The task is to find a crystal with a formation energy of -0.281 eV/atom, within 0.020 eV/atom, among 10 crystals of space group P-4m2 that contain palladium. The formation energy of each candidate is computed separately with PET-OMat-S in UPET.

The table lists the volume per atom of every candidate, taken from earlier calculations.

| candidate | volume per atom (Å³) |
|---|---|
| MnCo2Ni4Pd | 11.60 |
| Fe2Pd3Pt3 | 14.78 |
| AlFeCo3Pd3 | 13.07 |
| Hf2CoPd3Si4 | 15.20 |
| Sc2Pd3Ru3C2 | 14.05 |
| Nb4Pd3P8 | 15.47 |
| MnFeNi4Pd2 | 12.44 |
| AlFeCu3Pd3 | 13.53 |
| ZrHfPd2Sn2 | 21.58 |
| AlFeNi3Pd3 | 12.99 |

For crystals of space group P-4m2 that contain palladium, earlier results indicate that the formation energy is mostly lower where the volume per atom is larger. The choice of candidates follows this trend.

1. The first candidate is Nb4Pd3P8. Its formation energy comes out as -0.517 eV/atom.
2. The result is below target, so a smaller volume per atom is called for. AlFeNi3Pd3 has 12.99 Å³ and comes out at -0.267 eV/atom.

Since this agrees with the target -0.281 eV/atom, the crystal sought has been found.